Looking through crystals of four elements for a wanted effective hole mass

Aim: among 16 crystals of four elements, find one with an effective hole mass of 0.710 mₑ (tolerance 0.050 mₑ). Each candidate is calculated in turn with PBE, using FLEUR MaX-R8.1.

Table of band gaps for the candidates, taken from earlier calculations:

```
candidate            band gap (eV)
Y4AlInN6 (Pmmm)               0.99
CsRb3H2Br2 (I4/mmm)           2.78
AlGaInP3 (P3m1)               1.01
LaLuAl2O6 (P4/mmm)            3.22
Tl12Br8NF (P4/m)              1.05
Sc4AlInN6 (Pmmm)              0.85
BaSrMg4Sb4 (P-3m1)            0.91
Cs2CdCl2F2 (I4/mmm)           3.44
YSc2AlN4 (P2/m)               0.32
ScAl2GaN4 (P3m1)              2.93
GaBSbAs (R3m)                 0.70
SiGeSn2C4 (P3m1)              1.24
CaSc2SnO6 (R-3)               3.80
ZrHfGeO6 (P3m1)               2.01
NaLiNb2O4 (P-3m1)             1.53
Zn2Cd2SeS3 (P3m1)             1.08
```

Within crystals of four elements, earlier results suggest that a larger band gap mostly means a larger effective hole mass. Candidates picked with that in mind. Began with Y4AlInN6 and got 0.427 mₑ. Result below target. Next candidate NaLiNb2O4, whose band gap of 1.53 eV is larger. It gives 0.677 mₑ. This crystal meets the target of 0.710 mₑ. Search ended after two runs.